This search looks for the strain along [0001] under uniaxial stress that gives ScInN2 (R-3m) a mean nearest-neighbour distance of 2.2755 Å, within 0.0005 Å. All runs use PET-MAD-S 1.6 in UPET. The choice is limited to -0.75, 0, +0.75 and +1.5 %. Runs at other settings are not possible.

The first run is at 0 %. It gives 2.2687 Å. The result is too low. From physics, stretching a crystal usually moves its atoms apart. That points to +0.75 % as the next setting. +0.75 % gives 2.2719 Å.

By a straight line through the last two results, the target lies near +1.59 %. +1.5 % is the closest setting available. It yields 2.2752 Å. This is close enough. The search is complete after three runs.